### Finding a crystal with a given elastic constant C33 among crystals of three elements

Exercise: which of 11 crystals of three elements has an elastic constant C33 of 80 GPa, within 8 GPa? The elastic constant C33 is calculated with MACE-MPA-0+D3(BJ) in MACE 0.3.16, one candidate at a time.

We already know the mean nearest-neighbour distance of every candidate from earlier calculations. The values are as follows.

```
candidate          mean nearest-neighbour distance (Å)
NaTaO3 (P4/mbm)                                   2.09
Hg3SeS2 (P3m1)                                    2.58
Al4GaAs5 (I-4)                                    2.45
AlInO3 (R3c)                                      1.94
Ga2SeS (P3m1)                                     2.40
La2GeBr2 (R-3m)                                   3.06
In4I3Cl (P3m1)                                    3.07
Hf5SeS9 (P3m1)                                    2.54
Bi4Sb2Se3 (P-3m1)                                 2.97
SiSeS (P3m1)                                      2.36
NaNbS3 (R3c)                                      2.39
```

Among crystals of three elements, a larger mean nearest-neighbour distance mostly goes with a lower elastic constant C33. This is known from earlier results, and it guides our choice.

We start with NaTaO3. The result is 449 GPa. The value exceeds the target. Next is In4I3Cl, with a larger mean nearest-neighbour distance, namely 3.07 Å. The calculation gives 15 GPa. Fit a straight line to the last two results. The target then lies at a mean nearest-neighbour distance of roughly 2.92 Å. So we take Bi4Sb2Se3, whose mean nearest-neighbour distance is 2.97 Å. It gives 42 GPa. This is too low. So we pick a crystal with a smaller mean nearest-neighbour distance: Hg3SeS2, with 2.58 Å. It gives 81 GPa. This is the crystal sought. We found it after four runs.